Question: which thickness of a film with (001) faces gives CdO (rock salt) a mean nearest-neighbour distance of 2.3383 Å, to within 0.0005 Å? Runs with the unnamed code at the PBEsol level settle it. The calculations are limited to 4.7, 9.4, 14.1 and 18.8 Å.

First result: 2.3365 Å, at 9.4 Å.

Since the value is too low and one run leaves the direction open, we test 18.8 Å and get 2.3399 Å.

The target lies between the results at 9.4 Å and 18.8 Å, so the next run is at 14.1 Å. It gives 2.3384 Å.

That is within tolerance, so no further run is needed. The search took three runs.